For Ti2AlCu (Cmmm), we searched for the strain along [100] under uniaxial stress yielding a Fermi velocity of 2.741 ×10⁵ m/s within 0.010 ×10⁵ m/s, with each run calculated at the rev-vdW-DF2 level in VASP. The geometries were taken from earlier relaxations performed with r2SCAN. Runs can be carried out only at 0, +1.2, +2.4 and +3.6 %, with no intermediate settings.

A first calculation at 0 % gives a value of 2.961 ×10⁵ m/s.

With the first run placed at one end of the range of settings and its result too high, all remaining candidates lie on a single side. Among them, +2.4 % comes next, and it gives 2.808 ×10⁵ m/s.

From a straight line through the last two points, the target should lie at roughly +3.5 %. The run at +3.6 %, the nearest setting available, yields 2.734 ×10⁵ m/s.

The result lies close enough to 2.741 ×10⁵ m/s to fall within the tolerance, and no further runs are needed.